At which biaxial strain in the (0001) plane does the Fermi velocity of TiCu (WC type) reach 3.168 ×10⁵ m/s, within 0.020 ×10⁵ m/s? We answer this with PBEsol calculations in VASP. The choice is limited to -2.4, -1.6, -0.8 and 0 %. A run at a setting in between is not possible.

The first run, at 0 %, gives 2.932 ×10⁵ m/s. The first setting lies at the end of the range. Its value is too low. So the search continues on the one side that is left, with -1.6 %. This gives 3.176 ×10⁵ m/s. That is within the tolerance, so the search stops here. To hit 3.168 ×10⁵ m/s exactly, the setting would be about -1.548 %, interpolated between the runs.